**A wanted minimum direct gap for V2O5 (Pmmn): finding the right biaxial strain in the (100) plane**

At which biaxial strain in the (100) plane does the minimum direct gap of V2O5 (Pmmn) come to 2.501 eV, within 0.010 eV? This is found out here by a series of calculations with r2SCAN, carried out in VASP. For this question, the settings at which runs can be carried out are -1.5, 0, +1.5 and +3 %, and no others.

A value of 2.320 eV is found in the first run, which is made at 0 %.

This value is too low. From a single run it cannot be told in which direction to go, so a second run is made at +1.5 %. It gives 2.415 eV.

The next setting is found with a straight line through the last two runs, which meets the target at about +2.9 %. At +3 %, the nearest setting available, a value of 2.505 eV is obtained.

This is within the tolerance, so the search is complete.